This entry seeks the biaxial strain in the (10-10) plane at which BaTiSi3O9 (P-6c2) has a band gap of 4.64 eV. A deviation of 0.01 eV is accepted. The runs use r2SCANh in VASP. Before these calculations, all structures were relaxed with r2SCAN. Only the settings -1, -0.5, 0, +0.5 and +1 % are available for runs.

The search starts at -0.5 %. The value there is 4.68 eV. The result is too high. A second point is needed to find the direction. At +0.5 % the value is 4.64 eV. The tolerance is met. The search is complete after two runs.